### Searching among crystals that contain boron for a target density

We search 8 crystals that contain boron for one with a density of 2.46 g/cm³ to within 0.08 g/cm³. Candidates are calculated one after another using PET-OMAD-S+D3(BJ) in UPET. For all candidates, the mean atomic mass is known in advance, as given in the following table.

```
candidate     structure  mean atomic mass (u)
Al2BSb2As         I-4m2                 63.87
GaAg2BTe4           I-4                100.83
AlB2P3             P3m1                 23.59
ScB7N8             Amm2                 14.54
ScAl3B4N8            Pm                 17.57
Al4B4SbAsP6        Imm2                 33.36
GaB7N8             Imm2                 16.09
AlGa3B4As4N4      P-6m2                 39.69
```

For crystals that contain boron, earlier results indicate that the density is mostly higher when the mean atomic mass is higher. The search makes use of this.

The first candidate is AlB2P3, with a density of 2.83 g/cm³. With the result above the target, we continue with ScB7N8, whose mean atomic mass is lower at 14.54 u. It gives 2.50 g/cm³. No further crystals need to be examined, since this one meets the target within the tolerance.